Among 11 crystals of space group P-4m2, one with a maximum zone-centre phonon frequency without LO shift of 260.3 cm⁻¹ (within 7.0 cm⁻¹) is sought. Candidates are calculated one after the other with Stillinger-Weber in LAMMPS 22 Jul 2025. For each candidate, bulk modulus is already known from earlier calculations and is listed here:

\begin{tabular}{lr}
\hline
candidate & bulk modulus (GPa) \\
\hline
ZnCdTe2 & 47.6 \\
HgCdTe2 & 42.5 \\
ZnCd2HgS4 & 68.9 \\
Zn2TeS & 89.1 \\
Hg2TeS & 51.1 \\
ZnHgTeS & 67.2 \\
Hg6SeS5 & 65.3 \\
ZnCdSe2 & 59.4 \\
Cd2TeS & 48.9 \\
ZnCd2HgTe4 & 45.0 \\
Hg4TeS3 & 59.4 \\
\hline
\end{tabular}

Earlier results for crystals of space group P-4m2 indicate that those with a higher bulk modulus mostly have a higher maximum zone-centre phonon frequency without LO shift, and the choice was guided by this.

1. The search begins with ZnHgTeS. Its maximum zone-centre phonon frequency without LO shift comes out as 413.2 cm⁻¹.
2. This is too high, so a crystal with a lower bulk modulus is taken next: ZnCd2HgTe4, with a bulk modulus of 45.0 GPa. It gives 257.6 cm⁻¹.

This crystal is thus the one that was sought, found after two runs.